Calculations with PBEsol in the unnamed plane-wave code were used to find the share of Ga replaced by In that brought the lattice parameter c of AlGa2SbAs2 (P3m1) to 10.4521 Å, within 0.0300 Å. Only the settings 0, 16.7, 66.7, 83.3 and 100 % were available for runs.

The series began at 0 %, with a result of 10.1022 Å. The first run had used a setting at one end of the range, and its result was too low. Only settings on one side were left, so 16.7 % came next. It gave 10.1624 Å. A linear estimate placed the target at about 97 %. The run was made at 100 % instead, as the nearest possible setting, and gave 10.6298 Å. The last two results, joined by a straight line, put the target near 68 %. The next run was at 66.7 %, the closest available, and gave 10.4398 Å. The result lay within the tolerance, so the search stopped there.

All runs described above are listed below in the order they were made.

<table>
<tr><th>share replaced (%)</th><th>c (Å)</th></tr>
<tr><td>0</td><td>10.1022</td></tr>
<tr><td>16.7</td><td>10.1624</td></tr>
<tr><td>100</td><td>10.6298</td></tr>
<tr><td>66.7</td><td>10.4398</td></tr>
</table>